The aim is to identify, among 11 crystals of space group R3 that contain oxygen, a crystal with a formation energy of -3.010 eV/atom within 0.060 eV/atom, calculating the formation energy of one candidate after another with PBEsol in VASP. The candidates are listed below together with their known mean atomic mass.

```
candidate,mean atomic mass (u)
ZrFe2PbO6,50.61
La2ScAlO6,44.58
Y2GaTlO6,54.79
NiSiBi2O6,60.07
Li4TaNbVBiO12,37.68
Y3Al4InO12,34.07
HfCd2GeO6,57.19
ScGaIn6O12,49.78
GaHgSn2O6,60.37
Ti2AlBiO6,42.77
Nb2PbO6,54.33
```

Within crystals of space group R3 that contain oxygen, previous results suggest that a higher mean atomic mass usually comes with a higher formation energy, so the mean atomic mass serves as a guide.

The crystal ZrFe2PbO6 comes first, and its formation energy turns out to be -1.864 eV/atom. To bring the result down, a crystal with a lower mean atomic mass is needed, and Y3Al4InO12, with a mean atomic mass of 34.07 u, gives -3.002 eV/atom. This meets the target of -3.010 eV/atom within the tolerance, so this crystal is the match, after two runs.